# Adjusting biaxial strain in the (001) plane to reach a chosen minimum direct gap in WO3 (P4/nmm)

For WO3 (P4/nmm), I searched for the biaxial strain in the (001) plane that brings the minimum direct gap to 2.201 eV ± 0.005 eV. All runs used HSE06@PBE in GPAW. The geometries come from a prior relaxation with PBE. Calculations can be carried out at -1.2, 0, +1.2 and +2.4 % and at no other setting.

At +1.2 %, the first result was 2.144 eV.

The value is below the target. To find the direction, I tried 0 %, which gave 2.183 eV.

The direction was right, the step too small. At -1.2 % I obtained 2.202 eV.

The result lies within the tolerance of the target, so no further runs are needed.

Interpolating between the runs, exactly 2.201 eV would be reached at about -1.14 %.

For reference, I collect every run from this section below, in the order they were carried out.

```
strain (%)  minimum direct gap (eV)
1.2                           2.144
0                             2.183
-1.2                          2.202
```